Adjusting shear strain between [1-100] and [0001] to reach a target mean nearest-neighbour distance for AlIn3O6 (R3)

Question: at which shear strain between [1-100] and [0001] does the mean nearest-neighbour distance of AlIn3O6 (R3) reach 2.0125 Å, within 0.0004 Å? Answered with MACE-MPA-0 calculations in MACE. Runs are limited to 0, +1.8, +3.6 and +5.4 %.

Starting at +1.8 %, the result is 2.0096 Å.

The value is below the target, and the direction is not yet known. Second run at 0 % gives 2.0124 Å.

This meets the target within the tolerance, and no further runs are needed.